Which of 10 tin-doped crystals has a maximum gap near the Fermi level of 0.864 eV, within 0.100 eV? The maximum gap near the Fermi level is calculated with PBEsol in VASP for one candidate at a time. Values of the distance to the site's neighbours for all candidates are available from earlier calculations and appear below.

```
candidate  crystal structure                                                                defect  mean distance to neighbours (Å)
Ba2SiO4                 Pnma                                            Sn-doped, cell of 28 atoms                             1.95
Al2InP3                 P3m1  Sn-doped, −2.4% biaxial strain in the (0001) plane, cell of 24 atoms                             2.50
AlInAs2                P-4m2                                            Sn-doped, cell of 32 atoms                             2.67
CsAlO2                 Fd-3m                                            Sn-doped, cell of 32 atoms                             2.00
AlN                rock salt                                            Sn-doped, cell of 54 atoms                             2.18
Al3Sb2As                P3m1                                            Sn-doped, cell of 24 atoms                             2.76
BAs              zinc blende                                            Sn-doped, cell of 54 atoms                             2.43
NaLiNb2O6                 R3                                            Sn-doped, cell of 40 atoms                             2.03
Ga4GeO8                 C2/m                                            Sn-doped, cell of 26 atoms                             2.09
ScAlGa2N4              P-42m                                            Sn-doped, cell of 32 atoms                             2.11
```

For tin-doped crystals, earlier results indicate that the maximum gap near the Fermi level is mostly smaller where the distance to the site's neighbours is larger. The search uses this as a guide.

1. To begin with, Sn-doped Ga4GeO8 is calculated and yields 1.746 eV.
2. Too high a result calls for a larger distance to the site's neighbours, and Sn-doped AlN, with 2.18 Å, gives 3.551 eV.
3. Against expectation, Sn-doped AlN led away from the target, so factors besides the distance to the site's neighbours matter. The search continues nonetheless. Next, because the value is too high, comes Sn-doped AlInAs2, whose distance to the site's neighbours of 2.67 Å is larger. Its result is 0.279 eV.
4. By a linear estimate from the last two results, the target corresponds to a distance to the site's neighbours of about 2.58 Å. The closest remaining candidate, Sn-doped Al2InP3 at 2.50 Å, gives 0.896 eV.

Since this is within the tolerance of the target value, this crystal is the one that was looked for, found after four runs.